The question is simple: for which pressure does the volume per atom of TaV2 (cubic Laves) come to 14.768 Å³, within a margin of 0.020 Å³? Calculations with r2SCAN in the unnamed code supply the answer. The calculations can only be run at a fixed set of settings, however: 0, 2, 4 and 6 GPa.

At 0 GPa, the starting point, the result is 14.917 Å³.

Because pressure lowers the volume per atom, a value that is too high points towards 4 GPa. Running that setting yields 14.641 Å³.

A linear estimate from the last two runs points to roughly 2.2 GPa, so the next run is at 2 GPa, the nearest available, giving 14.775 Å³.

Close enough to the target of 14.768 Å³, that result ends the search.